Using PBE+D4 in CP2K, we calculate the ionisation energy of one candidate after another from 11 films with (11-20) faces until one comes within 0.03 eV of 3.49 eV. Before these calculations, the structures were relaxed with PBE. The table below lists the band gap of each candidate, taken from earlier calculations.

```
candidate	crystal structure	film	band gap (eV)
AlGa2As3(11-20)	P3m1	4.1 Å	1.8
Al8BiSbAs4P2(11-20)	–	8 Å, Bi at the surface	0.9
ZnHgTeSe(11-20)	R3m	8.8 Å	1.1
GaInAsP(11-20)	R3m	10.3 Å	0.9
AlGa3SbAs3(11-20)	P3m1	10.3 Å	1.0
MgHg2SeS2(11-20)	P3m1	4.3 Å	2.1
Al8SbAs4P2N(11-20)	–	8 Å, N at the surface	1.2
HgCdSe2(11-20)	P3m1	8.8 Å	1.2
CuSi2P3(11-20)	P3m1	3.7 Å	0.8
GaCuAsBr(11-20)	R3m	4.1 Å	1.7
NaAuTe(11-20)	P6_3/mmc	4.7 Å	0.5
```

Since earlier results for films with (11-20) faces show the ionisation energy mostly to be higher when the band gap is larger, the candidates are chosen with this in mind.

First, GaCuAsBr(11-20) is calculated, giving 5.25 eV. As the result lies above the target, the next choice is CuSi2P3(11-20), with a smaller band gap of 0.8 eV. It gives 5.50 eV. The result for CuSi2P3(11-20) runs against the expected tendency and moves away from the target. Other things besides band gap must play a part, so the search continues. Since the value exceeds the target, the next candidate should have a smaller band gap. This is NaAuTe(11-20), at 0.5 eV, which yields 3.50 eV. That matches the target, 3.49 eV, and the search ends here.